This search looks among 9 sulfur vacancies for one with a defect formation energy of 3.31 eV, within 0.03 eV. Candidates are calculated one by one with PBE+D3(BJ) in VASP. We start from known values of the maximum shift of a host atom. Earlier calculations give them for all candidates, as listed below.

| candidate | crystal structure | defect | max. shift of a host atom (Å) |
|---|---|---|---|
| TiSn2Se5S | P3m1 | S vacancy, cell of 35 atoms | 0.69 |
| GaIn3Se3S | P3m1 | S vacancy, cell of 31 atoms | 0.23 |
| ZrMoTeS3 | P3m1 | S vacancy (site 1 of 6), cell of 35 atoms | 1.48 |
| WMo3S8 | Pmm2 | S vacancy (site 1 of 4), cell of 23 atoms | 0.04 |
| W4SeS7 | P3m1 | S vacancy (site 5 of 7), cell of 47 atoms | 0.05 |
| W2MoSe2S4 | Cm | S vacancy (site 1 of 4), cell of 26 atoms | 0.08 |
| TaWS4 | P-3m1 | S vacancy (site 1 of 4), cell of 35 atoms | 0.37 |
| Mo4SeS7 | Pm | S vacancy (site 3 of 7), cell of 23 atoms | 0.06 |
| W4TeS7 | P3m1 | S vacancy (site 3 of 7), cell of 35 atoms | 0.02 |

For sulfur vacancies, earlier results link the maximum shift of a host atom and the defect formation energy. A larger maximum shift of a host atom mostly means a lower defect formation energy. The choice of candidates follows this rule.

First, the S vacancy in TaWS4 is calculated. The result is 3.21 eV.

Since the value is too low, we move to a smaller maximum shift of a host atom. The candidate is the S vacancy in GaIn3Se3S (0.23 Å), which gives 2.79 eV.

The result for the S vacancy in GaIn3Se3S moved away from the target, against the rule of thumb. So the maximum shift of a host atom is not all that counts. The search goes on. Since the value is too low, we move to a smaller maximum shift of a host atom. The candidate is the S vacancy in W4TeS7 (0.02 Å), which gives 3.57 eV.

A linear estimate from the last two results gives a maximum shift of a host atom of about 0.09 Å. The closest remaining candidate is the S vacancy in W2MoSe2S4, at 0.08 Å. It gives 3.30 eV.

This matches the target of 3.31 eV. The search stops with this crystal.